Which of 13 crystals that contain aluminium has a minimum direct gap of 3.60 eV, within 0.10 eV? The minimum direct gap is calculated for one candidate at a time with TM in VASP. Earlier calculations provide the volume per atom for every candidate. These values are collected below.

| candidate | volume per atom (Å³) |
|---|---|
| AlAs (P4_2/mnm) | 23.69 |
| Sc2AlInN4 (Cmmm) | 11.00 |
| Al2Se2S (Cm) | 23.19 |
| ScAl5N6 (P3m1) | 11.03 |
| AlSb (P4_2/mnm) | 30.47 |
| AlSiCN (P3m1) | 10.34 |
| Al2GaAs2P (Imm2) | 21.73 |
| Al4SeC2S (I-4) | 15.64 |
| Ba2TaAlO6 (Fm-3m) | 12.66 |
| Al2AsP (R3m) | 21.40 |
| AlN (wurtzite) | 10.39 |
| Al2GaSb2P (Imm2) | 25.63 |
| ScAl2N3 (Immm) | 9.41 |

The choice of the next candidate follows a tendency seen in earlier results for crystals that contain aluminium, where a larger volume per atom mostly goes with a smaller minimum direct gap. We start with Al2Se2S, which gives 1.39 eV. The value falls short of the target, so we turn to a smaller volume per atom and calculate AlSiCN (10.34 Å³), which yields 4.29 eV. A linear estimate from the last two results places the target near a volume per atom of 13.40 Å³. The closest remaining candidate is Ba2TaAlO6 (12.66 Å³), which yields 3.63 eV. This crystal is therefore the one that was sought, and the search ends after three runs.